Sought among 8 crystals of space group Pmm2: a density of 9.499 g/cm³, within 0.200 g/cm³. Candidates are calculated one at a time with vdW-DF-C09 in SIESTA. Mean atomic mass, already known, for each candidate:

```
candidate   mean atomic mass (u)
Co2NiPd                     70.7
GaInAsP                     72.6
In2CuAg4Pd                 103.9
NbMo3S8                     53.1
B2PN                        16.7
Zn3Ni3Ge2                   64.7
Sn2SeS                      87.1
InBSbN                      65.3
```

For crystals of space group Pmm2, earlier results link a higher mean atomic mass mostly to a higher density. The choice of candidates follows this.

1. Starting with GaInAsP: density 4.896 g/cm³.
2. Since the target is undershot, the next candidate is In2CuAg4Pd, whose mean atomic mass is higher at 103.9 u, and it returns 10.148 g/cm³.
3. Above the target, so a lower mean atomic mass is tried next. Sn2SeS, at 87.1 u, gives 5.557 g/cm³.

No match found. The wanted crystal should have a mean atomic mass from 87.1 u to 103.9 u, and none of the remaining candidates lies there. The nearest result was that of In2CuAg4Pd, 10.148 g/cm³.